Target: a substitution energy of 2.995 eV, tolerance 0.100 eV, among 14 point defects in crystals that contain scandium. The calculations use r2SCAN in the unnamed code and treat one candidate at a time.

From earlier calculations, the candidates have the following changes in volume per atom:

```json
[
  {"candidate": "Sc4Al2GaInN8", "crystal structure": "P2/m", "defect": "Zn-doped, cell of 32 atoms", "change in volume (%)": 1.087},
  {"candidate": "Sc3GaO6", "crystal structure": "R-3", "defect": "Zr-doped, cell of 40 atoms", "change in volume (%)": 0.844},
  {"candidate": "ScGaInSb3", "crystal structure": "I4mm", "defect": "Cd-doped, cell of 30 atoms", "change in volume (%)": -0.473},
  {"candidate": "Y2ScAlN4", "crystal structure": "R-3m", "defect": "Si-doped, cell of 32 atoms", "change in volume (%)": 8.680},
  {"candidate": "ScAl2GaN4", "crystal structure": "Pm", "defect": "Zn-doped, cell of 32 atoms", "change in volume (%)": 0.262},
  {"candidate": "Sc2InN3", "crystal structure": "P-3m1", "defect": "Si-doped, +3% biaxial strain in the (0001) plane, cell of 24 atoms", "change in volume (%)": -1.706},
  {"candidate": "Sc3InO", "crystal structure": "Pm-3m", "defect": "S-doped, cell of 35 atoms", "change in volume (%)": 3.481},
  {"candidate": "ScNi2", "crystal structure": "cubic Laves", "defect": "Ti-doped, cell of 24 atoms", "change in volume (%)": -1.102},
  {"candidate": "ScInCu2O4", "crystal structure": "P-3m1", "defect": "Cd-doped, −1% biaxial strain in the (0001) plane, cell of 32 atoms", "change in volume (%)": 0.266},
  {"candidate": "Sc2Ge2O7", "crystal structure": "C2/m", "defect": "B-doped, cell of 33 atoms", "change in volume (%)": -3.164},
  {"candidate": "Sc", "crystal structure": "fcc", "defect": "Ta-doped, cell of 27 atoms", "change in volume (%)": -1.779},
  {"candidate": "Sc2S3", "crystal structure": "Fddd", "defect": "As-doped, cell of 40 atoms", "change in volume (%)": 0.506},
  {"candidate": "SrSc2O4", "crystal structure": "Cmcm", "defect": "Pb-doped, cell of 42 atoms", "change in volume (%)": 2.251},
  {"candidate": "Sc9ZrIn2", "crystal structure": "P4/mmm", "defect": "Y-doped, cell of 24 atoms", "change in volume (%)": 1.286}
]
```

Earlier results for point defects in crystals that contain scandium show a trend: the changes in volume per atom and substitution energies mostly rise together. This trend steers the choice of the next candidate.

1. For B-doped Sc2Ge2O7, the first candidate, the calculation gives 0.962 eV.
2. The result stays under the target. The next candidate, Cd-doped ScGaInSb3, has a larger change in volume per atom (-0.473 %) and gives 0.289 eV.
3. The rule of thumb fails for Cd-doped ScGaInSb3, whose result lies further from the target. Other factors than the change in volume per atom matter too. Since the value is too low, we choose S-doped Sc3InO, whose change in volume per atom is larger at 3.481 %. Its result is 3.012 eV.

The value falls within the tolerance, which makes this the crystal the search looks for.